I searched for the biaxial strain in the (0001) plane that gives TiPt6Si2 (P-6) a density of 15.79 g/cm³, accepting a deviation of 0.01 g/cm³. All runs used r2SCAN with VASP. It should be said that the calculations are restricted to -3, -2, -1 and 0 %.

At 0 %, the calculation gives 15.68 g/cm³. Because stretching a crystal usually lowers its density, and the current value is too low, the appropriate next step is -1 %. The run there gives 15.74 g/cm³. A straight line through the last two runs reaches the target at about -1.8 %. The nearest available setting is -2 %, which gave 15.79 g/cm³. This meets the target within the tolerance. The search is complete after three runs.